### Screening of crystals of space group P-3m1 for a target Debye temperature

Which of 10 crystals of space group P-3m1 has a Debye temperature of 197.23 K, within 20.00 K? Candidates are calculated one after another with SevenNet-0, run in SevenNet 0.13.0. Values of mean nearest-neighbour distance from earlier calculations are given for each candidate in the table below.

| candidate | mean nearest-neighbour distance (Å) |
|---|---|
| Ti6C5N | 2.149 |
| LaCe2O3 | 2.497 |
| WMo2N3 | 2.187 |
| Zr6C5N | 2.337 |
| Nb2GeO6 | 2.085 |
| ScGaAu2Se4 | 2.495 |
| CaCu2Se2 | 2.575 |
| Hf2CN4 | 1.719 |
| Hf6C5N | 2.304 |
| CuAgSn2 | 2.707 |

Previous results for crystals of space group P-3m1 indicate that a larger mean nearest-neighbour distance mostly comes with a lower Debye temperature. Candidates were chosen with this in mind. First candidate: Hf2CN4. Result: 288.70 K. Too high. Next comes Nb2GeO6, whose mean nearest-neighbour distance is larger (2.085 Å). Result: 547.40 K. The rule of thumb fails for Nb2GeO6: its result lies further from the target. The mean nearest-neighbour distance therefore does not decide alone. More candidates follow. Since the last value exceeds the target, a candidate with a larger mean nearest-neighbour distance is chosen. LaCe2O3 (2.497 Å) gives 342.68 K. The result is too high, so a crystal with a larger mean nearest-neighbour distance is taken next: CuAgSn2, with 2.707 Å. It gives 144.29 K. A straight line through the last two points meets the target at a mean nearest-neighbour distance of about 2.651 Å. CaCu2Se2 is taken as nearest, at 2.575 Å, and gives 192.64 K. The target of 197.23 K is met by this crystal. The search is complete after five runs.